The question here is which of 16 crystals of two elements reaches a lattice thermal conductivity at 300 K of 493 W/(m K), give or take 20 W/(m K). We calculated the lattice thermal conductivity at 300 K one candidate at a time, using PBEsol in Quantum ESPRESSO.

Earlier calculations give us the Debye temperature of each candidate, listed in the following table.

```
candidate     structure  elastic Debye temperature (K)
ZnF2             rutile                          396.1
SiC              P6_3mc                         1143.5
CaSe          rock salt                          336.3
SrCl2          fluorite                          239.9
AlAs           wurtzite                          375.4
SiC            wurtzite                         1139.0
BAs            wurtzite                          682.1
NaF           rock salt                          481.8
HfO2           I4_1/amd                          335.9
Be2C       antifluorite                         1688.6
BeO         zinc blende                         1238.4
MgTe           wurtzite                          178.7
SrO           rock salt                          440.1
ZnSe        zinc blende                          273.6
BaS           rock salt                          253.9
GaAs           wurtzite                          330.1
```

Our choice was guided by earlier results for crystals of two elements, where those with a higher Debye temperature mostly also have a higher lattice thermal conductivity at 300 K. For BaS, our first candidate, we get a lattice thermal conductivity at 300 K of 7 W/(m K). This is lower than we want, so we went to SiC (wurtzite), whose Debye temperature of 1139.0 K is higher. We get 489 W/(m K). That is close enough, so this is the one.